The task is to find the share of P replaced by Se at which GaP (zinc blende) has a lattice parameter a of 5.54 Å. A deviation of 0.01 Å is allowed. Each run is a calculation with PBE, done in Quantum ESPRESSO 7.5. Only the following settings can be computed: 0, 6.25, 12.5 and 25 %.

The first setting is 12.5 %. The value there is 5.57 Å. We are too high, but one run cannot show the way. The next run is at 6.25 %. It gives 5.54 Å. The target of 5.54 Å is reached within the tolerance. The search ends after two runs.